Dependence of the mean nearest-neighbour distance of GaInTeSe (Ima2) on the biaxial strain in the (001) plane

The question here is which biaxial strain in the (001) plane gives GaInTeSe (Ima2) a mean nearest-neighbour distance of 2.686 Å, within 0.001 Å. It is answered by a series of r2SCAN calculations in VASP. Calculations are available only at the settings -0.75, 0, +0.75 and +1.5 %.

At +1.5 %, the first calculation yields 2.714 Å. It is established that stretching a crystal usually moves its atoms apart. Since the value so far is too high, the search moved to 0 %, where the calculation gave 2.696 Å. A linear estimate from the last two results places the target near -0.83 %. The closest setting that can be used is -0.75 %, and it yields 2.687 Å. At -0.75 %, the value of 2.687 Å lies within the tolerance, so -0.75 % is the answer. In total, three runs were needed.